### Matching a set bulk modulus: survey of crystals of three elements

We require a crystal, from 13 crystals of three elements, whose bulk modulus is 64 GPa (tolerance 7 GPa). Each candidate is calculated in turn with UPET at the PET-OMat-S level.

The table below lists the volume per atom of every candidate, as obtained in earlier calculations.

\begin{tabular}{lrr}
\hline
candidate & structure & volume per atom (Å³) \\
\hline
InAu10Bi & C2 & 19.3 \\
Nb2BP & P6\_3/mmc & 14.3 \\
VMoC & P3m1 & 11.8 \\
Si4PbC5 & P3m1 & 11.9 \\
GaIn2As3 & I-4m2 & 27.7 \\
Al5In2N7 & I-4m2 & 12.0 \\
Ru4SbP & P4mm & 15.5 \\
ZrTiAl6 & I4mm & 16.6 \\
Sc3Ga5N8 & P3m1 & 12.9 \\
Ge2SiN4 & Cc & 11.0 \\
ZrTi3B8 & P6/mmm & 9.0 \\
ScZrIr4 & F-43m & 17.0 \\
Cu6AsP3 & R-3m & 16.0 \\
\hline
\end{tabular}

In crystals of three elements, earlier calculations show the bulk modulus tending to be lower when the volume per atom is larger. Candidates are chosen with this in mind.

The first calculation, for Ge2SiN4, yields 205 GPa.

Being too high, this points towards a larger volume per atom. The candidate InAu10Bi, with a volume per atom of 19.3 Å³, gives 110 GPa.

The value exceeds the target. We therefore moved to GaIn2As3, whose volume per atom is larger at 27.7 Å³, and obtained 52 GPa.

Outcome: no match found. The guiding rule, taken together with the results so far, places the volume per atom of the required crystal between 19.3 Å³ and 27.7 Å³. No untried candidate lies in that interval. Closest result recorded: GaIn2As3, with 52 GPa.